The question is simple: for which pressure does the density of TaNbS5 (Imma) come to 4.245 g/cm³, within a margin of 0.005 g/cm³? Calculations with PBE in VASP 6.6.1 supply the answer. Any answer has to come from a short list, since runs are available at 0, 0.5, 1, 1.5 and 2 GPa and nowhere in between.

We begin at 0 GPa, which yields 4.139 g/cm³. So far the value is too low. Since pressure raises the density, the next setting to try is 1 GPa, which gives 4.194 g/cm³. A linear estimate from the last two runs points to roughly 1.93 GPa, so the next run is at 2 GPa, the nearest available, giving 4.247 g/cm³. That lies within the tolerance, and no further runs are needed.